### Finding the pressure that gives In3SbAsN (P3m1) a target lattice parameter a

At which pressure does the lattice parameter a of In3SbAsN (P3m1) come to 4.126 Å, within 0.002 Å? Calculations with r2SCAN in the unnamed code answer the question. A run is possible at 0, 0.5, 1 and 1.5 GPa, and at no setting in between or beyond.

We start at 1 GPa and obtain 4.115 Å. The value so far is too low. Since pressure usually shortens the lattice parameters, the search moves to 0.5 GPa, which gives 4.127 Å. The target, 4.126 Å, is reached within the tolerance, and the search stops. By interpolation, the value would be exactly 4.126 Å at about 0.542 GPa.